**Which of the crystals of space group Cmmm has the wanted density of states at the Fermi level**

We search 12 crystals of space group Cmmm for one whose density of states at the Fermi level equals 1.74 states/eV per atom within 0.02 states/eV per atom. Each candidate in turn gets a calculation with PBEsol in VASP 6.6.1.

The table below lists the mean nearest-neighbour distance of every candidate, taken from earlier calculations.

```
candidate	mean nearest-neighbour distance (Å)
As2O5	1.80
TiNbSe4	2.50
NbMo	2.75
Bi2O5	2.10
NbVO4	1.97
TiTa	2.81
Sb2O5	1.95
WMo	2.72
MnCrF4	2.02
TiNbO4	1.98
MnCuF4	1.98
TiNbS4	2.38
```

To choose among the candidates, the search uses what earlier results show for crystals of space group Cmmm, namely that a larger mean nearest-neighbour distance mostly comes with a higher density of states at the Fermi level.

Starting with As2O5, we find a density of states at the Fermi level of 0.19 states/eV per atom. A larger mean nearest-neighbour distance should raise the value, so we try TiTa (2.81 Å) and find 1.74 states/eV per atom. With this result, the search has found the crystal it needs.